At which biaxial strain in the (001) plane does the mean nearest-neighbour distance of K4AgAuSbAs (Cm) come to 2.9668 Å, within 0.0020 Å? We determine this with PBEsol in VASP 6.6.1. The available settings are -0.75, 0, +0.75 and +1.5 %, and no others.

The search begins at 0 %, where the result is 2.9815 Å.
The value so far is too high. Since stretching a crystal usually moves its atoms apart, the next run moves to -0.75 %, which gives 2.9679 Å.
This is close enough to the target of 2.9668 Å, which ends the search after two runs.